Task: among 13 crystals that contain tin, find one whose density is 5.769 g/cm³, within 0.200 g/cm³. The density comes from PBE calculations in VASP 6.6.1, done one at a time. The mean atomic mass of every candidate is known beforehand:

```
candidate      structure  mean atomic mass (u)
GaSn           NiAs type                 94.22
SnO2                Pa-3                 50.24
Al2SnO5              P-1                 31.58
ZnCu2SnO4          P-3m1                 46.90
Zn2GeSnN4             Pc                 47.27
Si4SnC                Cm                 40.51
SrTiSnPbO6        P4/nmm                 55.74
SiGeSn2O8             P1                 38.84
In2AuSn2            C2/c                132.81
HfPtSn      half-Heusler                164.09
SiGeSn3              R3m                 91.37
LaTaSn2O6            R-3                 65.33
Sn3Te2S            P-3m1                107.23
```

Among crystals that contain tin, a higher mean atomic mass mostly goes with a higher density, according to earlier results. The search uses this as a guide.

HfPtSn is calculated first. The result is 12.608 g/cm³.

The value lies above the target, so the next candidate needs a lower mean atomic mass. Zn2GeSnN4, with 47.27 u, gives 6.118 g/cm³.

A straight line through the last two results reaches the target at a mean atomic mass near 40.99 u. Next is Si4SnC, closest at 40.51 u, which gives 3.363 g/cm³.

The value lies below the target, so the next candidate needs a higher mean atomic mass. ZnCu2SnO4, with 46.90 u, gives 5.675 g/cm³.

That matches the target of 5.769 g/cm³, so this is the crystal sought. The search stops here.